Identification of a crystal with a specified shear modulus among crystals that contain germanium

Among 10 crystals that contain germanium, the one with a shear modulus of 40.77 GPa, within 4.00 GPa, is sought. The shear modulus is calculated with rigid-ion Morse in LAMMPS for one candidate at a time. Below, each candidate is listed with its mean nearest-neighbour distance from earlier calculations.

```
candidate            mean nearest-neighbour distance (Å)
Mg4SiGeO8 (I-4)                                    1.753
Si2GeO6 (C2)                                       1.610
TiGe2SnO8 (Cmm2)                                   1.919
MgZnGe2O6 (R3)                                     1.876
Li8SiGeO8 (Amm2)                                   1.809
SiGeSn2O8 (P2_1)                                   1.897
Li2Al2SiGe3O12 (P1)                                1.716
Zr4GeO10 (R-3m)                                    2.130
MgGeO3 (R-3)                                       1.879
SiGeSn2O8 (P-4m2)                                  1.706
```

Candidates are selected using a trend found in earlier results for crystals that contain germanium: those with a larger mean nearest-neighbour distance mostly have a higher shear modulus.

The calculation of SiGeSn2O8 (P2_1) is carried out first and gives 133.19 GPa. The last result exceeds the target. A candidate with a smaller mean nearest-neighbour distance is therefore calculated: SiGeSn2O8 (P-4m2) (1.706 Å), which yields 21.71 GPa. Drawing a straight line through the last two points, the target should sit near a mean nearest-neighbour distance of 1.739 Å. Mg4SiGeO8 is nearest among those left, with 1.753 Å, and comes out at 33.19 GPa. A linear estimate from the last two results places the target near a mean nearest-neighbour distance of 1.784 Å. The closest remaining candidate is Li8SiGeO8, at 1.809 Å, which yields 42.58 GPa. The search ends here, since this crystal reaches the target of 40.77 GPa within the tolerance after four runs.